Finding the biaxial strain in the (001) plane that gives Ga2InAs3 (I-4m2) a chosen maximum zone-centre phonon frequency without LO shift

The target is a maximum zone-centre phonon frequency without LO shift of 232.3 cm⁻¹ for Ga2InAs3 (I-4m2), within 0.6 cm⁻¹, and the variable to adjust is the biaxial strain in the (001) plane. Each run was a calculation with GFN1-xTB in tblite. Only a fixed set of settings was available for the calculations, namely -1.6, -0.8, 0, +0.8 and +1.6 %, so the answer has to be one of these.

I started at −1.6 %, which gives 243.6 cm⁻¹. The first run used the setting at one end of the available range, and the value it gave was too high. This meant that only the settings on one side of it were left to try, so the next run used −0.8 %, which gave 240.2 cm⁻¹. A linear estimate based on the last two runs gives about +1.06 %. The nearest available setting is +0.8 %, and there the result is 233.6 cm⁻¹. The value moved towards the target without reaching it, so +1.6 % was tried next and gives 230.4 cm⁻¹. The search found no setting within the tolerance. The results for +0.8 % and +1.6 %, which are neighbours, lie on either side of the target of 232.3 cm⁻¹. Of these, +0.8 % is closer, with 233.6 cm⁻¹. By linear interpolation, the target would be reached at about +1.12 %.